# Which of the crystals that contain sulfur has the effective hole mass I need

Among 15 crystals that contain sulfur, I wanted one with an effective hole mass of 0.74 mₑ, to within 0.04 mₑ. The effective hole mass was calculated with SCAN+rVV10 in VASP for one candidate at a time.

For each candidate, the band gap from earlier calculations is as follows.

| candidate | structure | band gap (eV) |
|---|---|---|
| HgPtS2 | P3m1 | 0.9 |
| SrMnSO6 | P312 | 1.9 |
| YInSeS | R3m | 1.3 |
| ZrTiSe3S3 | Pm | 0.7 |
| Cd2HgSeS2 | Imm2 | 0.5 |
| InBiS3 | R3m | 1.4 |
| Mg4Te3S | Cm | 2.4 |
| PdSnS | Pca2_1 | 0.3 |
| Pb2SeS | P-4m2 | 0.4 |
| HgSnS2 | P3m1 | 0.5 |
| MgGaInS4 | R3m | 1.2 |
| Li2CuPS4 | I-4 | 2.5 |
| CuAg2PS4 | I-4 | 1.6 |
| CuAu2PS4 | I-4 | 0.6 |
| GaBiSO6 | P312 | 2.7 |

In earlier results for crystals that contain sulfur, the effective hole mass is mostly larger when the band gap is larger. This trend guides the choice.

The search starts at CuAg2PS4, whose effective hole mass is 0.86 mₑ. That is too high, so next is a crystal with a smaller band gap: InBiS3, with 1.4 eV. It gives 0.72 mₑ. That is close enough to 0.74 mₑ, so the search ends with this crystal.